# Searching films that contain arsenic for a wanted ionisation energy

Using PBE in VASP 6.6.1, candidates among 15 films that contain arsenic are calculated one by one until one has an ionisation energy within 0.03 eV of 4.16 eV. The mean nearest-neighbour distance of each candidate is known from earlier calculations:

| candidate | crystal structure | film | mean nearest-neighbour distance (Å) |
|---|---|---|---|
| Al4GaAs5(11-20) | R3m | 4.1 Å | 2.42 |
| Ga5SbAs4(11-20) | R3m | 4.1 Å | 2.46 |
| Ga3B2SbAs4(11-20) | R3m | 3.9 Å | 2.24 |
| Al2Ga3Sb2As3(100) | I-4m2 | 4.2 Å | 2.48 |
| Ga2InSbAs2(11-20) | P3m1 | 8.5 Å | 2.56 |
| GaInAsP(11-20) | P3m1 | 6.2 Å | 2.44 |
| Ga4As3P(11-20) | R3m | 8.0 Å | 2.43 |
| GaIn4As3P2(100) | Imm2 | 8.5 Å | 2.56 |
| SrCd2As2(0001) | P-3m1 | 14.7 Å | 2.81 |
| Al3SbAsP(010) | Imm2 | 4.1 Å | 2.41 |
| Al2In3SbAs4(11-20) | R3m | 6.5 Å | 2.58 |
| Ta2AsP(010) | Imm2 | 3.4 Å | 2.46 |
| AlInBAs3(11-20) | P3m1 | 3.9 Å | 2.26 |
| SbAsTe2S(010) | C2/m | 4.0 Å | 2.50 |
| AlIn2As2P(010) | Cm | 6.3 Å | 2.48 |

To choose the next candidate, use the trend seen earlier for films that contain arsenic: those with a larger mean nearest-neighbour distance mostly have a lower ionisation energy.

The first candidate is Ga3B2SbAs4(11-20), with an ionisation energy of 5.26 eV. The result lies above the target, so SrCd2As2(0001), whose mean nearest-neighbour distance is larger at 2.81 Å, is tried. It gives 4.17 eV. That matches the target of 4.16 eV, and the search stops after two runs.